**Target band gap for Al4GaSbP4 (Cm): search over biaxial strain in the (001) plane**

The aim is to find the biaxial strain in the (001) plane at which Al4GaSbP4 (Cm) has a band gap of 0.411 eV, to within 0.030 eV. Calculations use PBEsol in GPAW. The crystal structures had been relaxed with PBE before these calculations. The available runs cover -4.5, -3, -1.5 and 0 % and no other settings.

At 0 %, the first result is 0.593 eV.

Run one was made at the edge of the available settings. Its value was too high, which leaves settings on one side only. Setting -3 % comes next and gives 0.194 eV.

From the last two runs, a linear estimate gives -1.4 %. At -1.5 %, the closest available setting, the result is 0.424 eV.

With this, the target is met and the search is complete.